The aim is the share of In replaced by Pb at which InN (wurtzite) has a lattice parameter a of 3.6175 Å, within 0.0050 Å. Runs with PBE in the unnamed code are used to find it. The available settings are limited to 0, 5.56, 12.5 and 25 %.

The search starts at 5.56 %, which gives 3.5928 Å. The first value falls short of the target. A run at 12.5 % is needed to show the direction and yields 3.6088 Å.

Still short of the target after a step in the right direction, the search moves on to 25 %: 3.6321 Å. The search ends without a match. The target of 3.6175 Å lies between the results for 12.5 % and 25 %, which are adjacent settings. Neither is within the tolerance. The nearer one is 12.5 %, with 3.6088 Å, and linear interpolation puts the target at about 17.2 %.